Selection of a crystal with a target formation energy from crystals of space group Cm

This section describes a search among 12 crystals of space group Cm for a formation energy of -2.621 eV/atom, with a tolerance of 0.100 eV/atom. Calculations are performed with PBEsol in CP2K 2026.2, one candidate at a time. For each candidate, the mean nearest-neighbour distance obtained in earlier calculations is shown below.

| candidate | mean nearest-neighbour distance (Å) |
|---|---|
| Ge3Sn2Te2Se2S | 2.74 |
| ZrHfTi2O8 | 1.95 |
| LaY2Sc3O9 | 2.13 |
| NiPt3Si4 | 2.36 |
| ScGa3O6 | 1.93 |
| Al5CuIr | 2.59 |
| Ti3TaAl8 | 2.72 |
| Al4GaInN6 | 1.92 |
| Ba2SrCdSiGe4 | 2.85 |
| Nb2B2SO7 | 1.61 |
| Si4Ge4PbC | 2.27 |
| ZrNb2Pb3O9 | 2.18 |

For crystals of space group Cm, it is known from earlier results that a larger mean nearest-neighbour distance is mostly accompanied by a higher formation energy. This trend is used to select the next candidate.

As the first candidate, LaY2Sc3O9 is calculated, and its formation energy comes out as -3.506 eV/atom.

This result is below the target, so a crystal with a larger mean nearest-neighbour distance is taken next: Si4Ge4PbC, whose mean nearest-neighbour distance is 2.27 Å. It gives 0.287 eV/atom.

A linear estimate from the last two results places the target near a mean nearest-neighbour distance of 2.16 Å. The closest remaining candidate is ZrNb2Pb3O9, at 2.18 Å, which yields -2.191 eV/atom.

The search was ended at this stage. According to the guiding rule and the values computed so far, a mean nearest-neighbour distance between 2.13 Å and 2.18 Å would be required. None of the untried candidates has a mean nearest-neighbour distance in that range. The closest value, -2.191 eV/atom, was obtained for ZrNb2Pb3O9.